The aim is to find the biaxial strain in the (0001) plane at which the band gap of Ga3InS4 (P3m1) reaches 1.845 eV, within 0.020 eV. This is determined by calculations with r2SCAN+D3(BJ) in GPAW. The setting can take only the values -1, 0, +1 and +2 %, and no others are available for calculation.

Starting at 0 %, the calculation gives 1.753 eV.

The result falls short of the target, but one run does not indicate the direction of change. A second run at -1 % gives 1.831 eV. As this is within the tolerance of the target value, no further runs were made. The search required two runs.